Calculations with PBE in VASP locate the share of Br replaced by Cl at which the mean nearest-neighbour distance of Cd3Br4F2 (I4/mmm) comes to 2.41 Å, accepting a deviation of 0.01 Å. We compute this quantity only at 0, 25, 50, 75 and 100 %.

The search begins at 100 %, which yields 2.37 Å.

The search starts at one end of the range, where the value turns out too low. The remaining settings all lie on one side, and the run with 50 % returns 2.41 Å.

The result meets the tolerance, and no further runs are needed.